Goal: find one of 9 crystals of space group Pmmm that contain platinum with a density of states near the Fermi level of 0.355 states/eV per atom, within 0.030 states/eV per atom. Candidates are calculated one by one with LDA (VWN) in FLEUR. The crystal structures were relaxed with PBE before these calculations. Each candidate's mean atomic mass is already known. It is listed below.

| candidate | mean atomic mass (u) |
|---|---|
| CoNiPdPt | 104.78 |
| CoAgPdPt | 117.08 |
| MnCoPdPt | 103.84 |
| Al2NiPt | 76.93 |
| FeNiPdPt | 104.01 |
| FeCoNiPt | 92.14 |
| CoPdPtRu | 115.38 |
| MnFeNiPt | 91.14 |
| FeNiPtRe | 123.96 |

The search relies on a rule for crystals of space group Pmmm that contain platinum. From earlier results, those with a higher mean atomic mass mostly show a higher density of states near the Fermi level.

We start with CoPdPtRu. It gives 1.640 states/eV per atom.

The result is above the target. Next is MnFeNiPt, whose mean atomic mass is lower, at 91.14 u. It gives 1.254 states/eV per atom.

This is too high. So a crystal with a lower mean atomic mass is next: Al2NiPt, with 76.93 u. It gives 0.375 states/eV per atom.

The search is complete. This is the crystal it was looking for.